Selection from crystals that contain thallium by minimum direct gap

Candidates: 8 crystals that contain thallium. Target: a minimum direct gap of 1.48 eV, within 0.08 eV. Method LDA, code GPAW, one candidate per run. Geometries were taken from a prior relaxation with PBEsol. The table below lists the mean atomic mass already known for each candidate.

```
candidate   structure  mean atomic mass (u)
RbMg2TlF6      P4/mmm                    45
InTl2I3          Cmmm                   151
TlBiTeSe          R3m                   155
Tl3AsSe2S          Cm                   125
CsTlICl          P4mm                   125
VTl3Se4         I-43m                   122
Tl2SnAs2S6        P-3                    79
Tl3AsSe3          R3m                   132
```

For crystals that contain thallium, previous results link a higher mean atomic mass to a smaller minimum direct gap in most cases, which informs the next choice.

For Tl3AsSe3, the first candidate, the minimum direct gap comes out as 0.25 eV. To bring the value up, VTl3Se4 is taken next, with a lower mean atomic mass of 122 u. It gives 1.48 eV. It matches the target of 1.48 eV. Search complete after two runs.